### Screening crystals that contain silver for a target formation energy

The formation energy is to be calculated, candidate by candidate, for 13 crystals that contain silver until one matches −1.63 eV/atom within 0.07 eV/atom. All runs use r2SCAN in VASP 6.6.1. The table lists each candidate with its known mean atomic mass.

```
candidate,mean atomic mass (u)
Cu5Ag3O4 (C2),58.78
AlAgSe2 (Amm2),73.20
In3Ag5O4 (P2),78.98
AgSnBO4 (I-4),43.06
AgInTe2 (R-3m),119.47
GaCd2AgO4 (Ama2),58.30
MgAg2HgAs2S6 (P1),65.24
LaAlAg2O4 (C2/m),55.70
CuAg (R-3m),85.71
Ag3Ir3W4Mo2 (Pm),152.29
AgAu2 (CdI2 type),167.27
Ga2AgAuS4 (I-4),71.57
NaAgBrCl (R3m),61.55
```

The choice of the next candidate follows a trend seen in earlier results for crystals that contain silver: a higher mean atomic mass mostly accompanies a higher formation energy.

The first candidate is CuAg, with a formation energy of 0.14 eV/atom.

The value is too high. Next comes AgSnBO4, with a lower mean atomic mass of 43.06 u, giving −1.61 eV/atom.

No further candidates need to be examined, since this crystal meets the tolerance.